We now ask at which biaxial strain in the (100) plane the density of ScPb2SbO6 (Imm2) reaches 8.55 g/cm³, to within 0.01 g/cm³, and we answer this with calculations using PET-MAD-S 1.6 in UPET 0.3.1. The only settings at which we can run the calculation are -2.4, -1.6, -0.8 and 0 %.

The search opens with a run at 0 %, which gives 8.28 g/cm³. So far the result is too low. Physics tells us that stretching a crystal usually lowers its density, and following that hint we move to -0.8 %, where the value comes out at 8.37 g/cm³. If we draw a straight line through the last two results, it meets the target at roughly -2.40 %. We therefore run at -2.4 %, the closest setting available, and obtain 8.55 g/cm³. This meets the target of 8.55 g/cm³ within the tolerance, which brings the search to an end.